### Finding the pressure at which TiO2 (I4_1/amd) reaches a target density

Sought: the pressure that brings the density of TiO2 (I4_1/amd) to 3.990 g/cm³, within 0.007 g/cm³. Each run uses Buckingham in LAMMPS 22 Jul 2025. Only the settings 0, 2, 4 and 6 GPa are available for calculation, and no values in between can be run.

At 6 GPa, the first calculation gives 4.035 g/cm³. It is known that pressure raises the density. Because the current value is too high, the next run used 2 GPa and obtained 3.946 g/cm³. Drawing a straight line through the last two results puts the target near 4.0 GPa. The run at 4 GPa, the nearest setting, gives 3.991 g/cm³. Since the result is within the tolerance, the search ends.